Among 12 crystals of four elements, I looked for one with a volume per atom of 39.980 Å³, within 0.900 Å³, calculating one at a time with PBEsol in VASP.

The table gives the mean atomic mass, known beforehand, for each candidate.

```
candidate	structure	mean atomic mass (u)
W2MoS6O3	Cmmm	59
MgZnGe2Sb4	I-4	90
LiZnPTe4	I-4	88
Cs2Sn2Pb2O7	P-3	79
Zr2TiNbN4	Cmmm	47
BaNaInP2	P-4m2	67
Y2TaNbO8	P2	48
Ti3SnPb2O9	P4/mmm	55
NaLiAg6I8	F-43m	106
AlGaTeS2	Pmm2	58
In3WMo2O12	C2/m	51
Cs2InAuI6	P4/mmm	134
```

Earlier results for crystals of four elements show that those with a higher mean atomic mass mostly have a larger volume per atom as well, so I used that to guide the choice. BaNaInP2 came first and gave 33.307 Å³. That is too low, so the next candidate needed a higher mean atomic mass: LiZnPTe4, with 88 u. It gave 30.235 Å³. Against the rule of thumb, LiZnPTe4 took the result further from the target, which shows that the mean atomic mass isn't all that matters. Since the result was too low, I moved to a crystal with a higher mean atomic mass, NaLiAg6I8 (106 u), and got 34.413 Å³. The last two results, joined by a straight line, point to a mean atomic mass of about 130 u. Among those left, Cs2InAuI6 is closest with 134 u. Its result was 39.862 Å³. This one fits, and the search ended after four runs.